This search looks for the pressure that brings the density of Pt3Sn (Cu3Au type) to 18.74 g/cm³ (tolerance 0.04 g/cm³). Calculations use SCAN in VASP 6.6.1. The available settings are limited to 0, 3, 6, 9 and 12 GPa, and the answer must be sought among these.

First run at 0 GPa: 18.52 g/cm³.

The value so far is too low. Since pressure raises the density, the next run uses 6 GPa, which gives 18.95 g/cm³.

From a straight line through the two latest results, the target should be near 3.1 GPa. At 3 GPa, the closest option, the result is 18.74 g/cm³.

That is within the tolerance, so the search stops here after three runs.